The question is at which strain along [010] under uniaxial stress the effective hole mass of TiO2 (C2/m) equals 3.51 mₑ, to within 0.02 mₑ. It is answered by PBEsol calculations carried out in Quantum ESPRESSO. Atomic positions and cell parameters were taken from a preceding PBE relaxation. Runs are available only at the following settings: 0, +1.2, +2.4 and +3.6 %.

First run: setting 0 %, result 3.66 mₑ.

The first run used a setting at one end of the available range and gave a value above the target. Only settings on one side remain. The next run uses +1.2 % and gives 3.52 mₑ.

The search is terminated: the tolerance is satisfied after two runs.